Density across crystals of two elements: finding a suitable candidate

Target: a density of 9.7 g/cm³, within 0.5 g/cm³. Candidates: 13 crystals of two elements. Method: revPBE+D3(BJ) in the unnamed code, one crystal per run. We already have the mean atomic mass for all candidates, as listed here.

```
candidate	structure	mean atomic mass (u)
La2O3	P-3m1	65.16
TaN	P-62m	97.48
TiN	rock salt	30.94
ZrN	rock salt	52.62
GaAs	wurtzite	72.32
HgS	zinc blende	116.33
AlAs	zinc blende	50.95
Be2C	antifluorite	10.01
GaP	zinc blende	50.35
TaN	rock salt	97.48
MnS	zinc blende	43.50
KI	rock salt	83.00
TaSi2	P6_422	79.04
```

We rely on a trend seen earlier for crystals of two elements: where the mean atomic mass is higher, the density is mostly higher as well. This helps decide which candidate comes next.

First up is TaN (P-62m), with a calculated density of 14.5 g/cm³.

To bring the value down toward the target, we try a lower mean atomic mass. La2O3, at 65.16 u, gives 6.7 g/cm³.

A straight line through the last two results suggests a mean atomic mass near 77.59 u. TaSi2, at 79.04 u, is the nearest remaining candidate and yields 9.4 g/cm³.

That meets the requirement, and this crystal is the one the search was after. The search took three runs.